To find which of 11 crystals that contain niobium reaches a density of states near the Fermi level of 0.64 states/eV per atom to within 0.02 states/eV per atom, candidates were calculated in turn using r2SCAN as implemented in the unnamed plane-wave code.

The candidates and their mean nearest-neighbour distance, as known from earlier calculations, are set out below.

| candidate | structure | mean nearest-neighbour distance (Å) |
|---|---|---|
| NbC | Cmcm | 2.171 |
| Ta5NbN3 | Cm | 2.147 |
| NbAlC2 | R-3m | 2.183 |
| NbAl6W | P4/mmm | 2.700 |
| NbGaRhRu | P4mm | 2.623 |
| SrLaNb2O6 | I-42m | 2.156 |
| Nb2VSn | Ama2 | 2.641 |
| TaNbB2 | P-6m2 | 2.224 |
| TaNbGe4 | F222 | 2.617 |
| NbMo | Cmme | 2.725 |
| Ba2NbFeO6 | P4/mmm | 2.150 |

For crystals that contain niobium, earlier calculations indicate that the density of states near the Fermi level is mostly higher where the mean nearest-neighbour distance is larger. The search made use of this.

For NbC, the first crystal calculated, the density of states near the Fermi level is 0.34 states/eV per atom. The value being too low, the search turns to TaNbB2, which has a larger mean nearest-neighbour distance (2.224 Å). Its calculated value is 0.13 states/eV per atom. The result for TaNbB2 moved away from the target, contrary to the rule of thumb, which shows that the mean nearest-neighbour distance is not the only factor. As the value is below the target, NbGaRhRu is chosen next for its larger mean nearest-neighbour distance of 2.623 Å, and it gives 0.64 states/eV per atom. Its result meets the target of 0.64 states/eV per atom within the tolerance, which identifies it as the crystal sought.